Setting thickness of a film with (001) faces to reach a given surface energy in HfO2 (P2_1/c)

The thickness of a film with (001) faces giving HfO2 (P2_1/c) a surface energy of 1.104 J/m² (within 0.010 J/m²) is sought. Each run uses MACE-MPA-0 in MACE. Runs are available only at 5.3, 7.9, 10.6 and 13.2 Å.

Start at 5.3 Å. Result: 0.982 J/m².

Result of the first run is below the target. That run already sat at the limit of the range, so the search can only move one way. 10.6 Å gives 1.188 J/m².

Target lies between the results at 5.3 Å and 10.6 Å. Next run at 7.9 Å: 1.108 J/m².

This is within the tolerance around the target of 1.104 J/m², so the search ends here after three runs.

For reference, the runs in the order performed:

| thickness (Å) | surface energy (J/m²) |
|---|---|
| 5.3 | 0.982 |
| 10.6 | 1.188 |
| 7.9 | 1.108 |